**Looking for a target bulk modulus among crystals of space group P3m1 that contain tellurium**

The goal: among 15 crystals of space group P3m1 that contain tellurium, find a bulk modulus of 40.4 GPa. Within 0.7 GPa is fine. The bulk modulus comes from PET-OMAD-S, run in UPET, candidate by candidate.

Earlier calculations gave the volume per atom for every candidate. The table lists them.

\begin{tabular}{lr}
\hline
candidate & volume per atom (Å³) \\
\hline
Cd3TeSeS & 28.9 \\
ZnCdTeSe & 28.1 \\
Hg4Te2SeS & 30.7 \\
ZnCd2Te3 & 32.1 \\
ZnCd2Te2Se & 30.1 \\
Hg6Te3Se2S & 31.1 \\
Zn6Te3Se2S & 24.6 \\
MgZnCdTe3 & 31.8 \\
Cd6Te3Se2S & 30.5 \\
Zn2Hg2TeS3 & 24.0 \\
MgZn2CdTe4 & 30.8 \\
GeSn2Te2Se & 27.8 \\
HgPb2TeS2 & 30.1 \\
MgCd5Te3Se3 & 30.9 \\
Zn5CdTe6 & 29.0 \\
\hline
\end{tabular}

Earlier results on crystals of space group P3m1 that contain tellurium tell us something. Volumes per atom and bulk moduli mostly move in opposite directions there. A larger volume per atom points to a lower bulk modulus. That guides the search. For Cd3TeSeS, the bulk modulus is 49.0 GPa. That's our starting point. That's above the target. We go for a larger volume per atom: MgZnCdTe3, with 31.8 Å³. Result: 39.9 GPa. So this is the crystal we were looking for.